Among 11 crystals that contain sulfur, one with a transverse speed of sound of 2.77 km/s (tolerance 0.05 km/s) is wanted. Candidates are calculated singly with r2SCAN in VASP. The mean atomic mass of each candidate is already known:

| candidate | mean atomic mass (u) |
|---|---|
| TiSF2 (P4/mmm) | 29 |
| Cs4TeS (R-3m) | 115 |
| Cd4SeS3 (Amm2) | 78 |
| Hf2SN2 (P-3m1) | 83 |
| Cd4SeS3 (P3m1) | 78 |
| Cd4TeSeS2 (Pm) | 90 |
| HfS2 (Fd-3m) | 81 |
| CrAgS2 (R3m) | 56 |
| Mg2TeS (R3m) | 52 |
| Cd3Se2S (I-4m2) | 88 |
| Y4As2S3 (P-6m2) | 67 |

For crystals that contain sulfur, earlier results link a higher mean atomic mass to a lower transverse speed of sound in most cases. This trend guides which candidate is tried next.

The search begins with TiSF2, whose transverse speed of sound is 4.47 km/s. Above the target, so the search turns to a higher mean atomic mass. Y4As2S3, at 67 u, yields 2.77 km/s. It is the crystal that was looked for, found after two runs.